The task is to find, among 16 crystals of four elements, a crystal with a Young's modulus of 82 GPa, to within 10 GPa, calculating one candidate at a time with LDA in VASP.

Earlier calculations provide the mean nearest-neighbour distance for all of the candidates, collected in this table:

```
candidate   structure  mean nearest-neighbour distance (Å)
BeCdSeS          P3m1                                 2.22
BaGaO2F        P4/mmm                                 2.12
TaNbB2O8        I-4m2                                 1.55
Y4AsPS3         P-6m2                                 2.69
CsBa2PBr2       P-6m2                                 3.28
BaCaCl2F2        P4mm                                 2.59
YSc2InN4       P4/mmm                                 2.25
Ba2TiRuO6      P4/mmm                                 2.12
CaNbSO2        P4/mmm                                 2.23
Sr2ZrSnO6       Fm-3m                                 2.19
TaAlPb2O6      P4/mmm                                 2.07
ZrTiNi2Ge2      P-4m2                                 2.44
NaTaSeS         P-6m2                                 2.59
Cs2NaAlF6       Fm-3m                                 2.11
Sr2ZrPbO6      P4/mmm                                 2.22
Cd6TeSe3S2       P3m1                                 2.57
```

Earlier results for crystals of four elements show that a larger mean nearest-neighbour distance mostly goes with a lower Young's modulus, and we use that to pick the next candidate.

Beginning with CaNbSO2, we get a Young's modulus of 153 GPa. The result is too high, so a crystal with a larger mean nearest-neighbour distance comes next: ZrTiNi2Ge2, with a mean nearest-neighbour distance of 2.44 Å. It gives 230 GPa. That went the wrong way: ZrTiNi2Ge2 takes us further from the target, which shows the mean nearest-neighbour distance alone doesn't decide it. We keep going. We're above the target, so we pick Y4AsPS3, whose mean nearest-neighbour distance of 2.69 Å is larger. That gives 88 GPa. So this is the crystal we were looking for.